## Finding a crystal with a wanted formation energy among crystals that contain ruthenium

We calculate the formation energy of 11 crystals that contain ruthenium with PBEsol in the unnamed plane-wave code, one candidate at a time, until one comes within 0.0800 eV/atom of 0.5168 eV/atom. Each candidate's mean nearest-neighbour distance is known from previous calculations and is listed below.

```
candidate   structure  mean nearest-neighbour distance (Å)
Cu2AgRu         I-4m2                               2.6461
PtRu2W        Heusler                               2.6615
CaRuO3         I4/mcm                               2.0264
LaRu3Si2       P6/mmm                               2.5554
V5Ru             Cmmm                               2.5425
Ni3RuSi3Ge         Pm                               2.3186
PtRu3           P-6m2                               2.6177
Ba2ZrRuO6       Fm-3m                               2.1750
AgRhRu2          P3m1                               2.6284
ScRuGe          P-62m                               2.5795
ThLaRu6B4      P6/mmm                               2.3328
```

Among crystals that contain ruthenium, a larger mean nearest-neighbour distance has mostly gone with a higher formation energy in earlier results, and the search uses this to choose candidates. For Ba2ZrRuO6, the first candidate, we get -2.6511 eV/atom. Since we fell short, the next choice is Cu2AgRu, with a larger mean nearest-neighbour distance of 2.6461 Å. Its result is 0.4618 eV/atom. This crystal meets the target within the tolerance. The search took two runs in total.